**Finding the biaxial strain in the (0001) plane that gives In2SeS (P-6m2) the wanted volume per atom**

We seek the biaxial strain in the (0001) plane at which In2SeS (P-6m2) attains a volume per atom of 28.7 Å³ to within 0.1 Å³, determining it through rev-vdW-DF2 calculations in VASP 6.6.1. Calculations are available only at -2, -1, 0, +1 and +2 %, so the answer has to be drawn from these settings.

A calculation at 0 % provides the starting value of 28.4 Å³. The result so far was too low, and since stretching a crystal usually gives it more volume, the next run used +2 %, which gave 29.1 Å³. Drawing a straight line through the last two points suggests roughly +0.9 %, so the run is made at the nearest setting, +1 %, which yields 28.8 Å³. The search is complete after three runs: +1 % gives 28.8 Å³, which meets the target.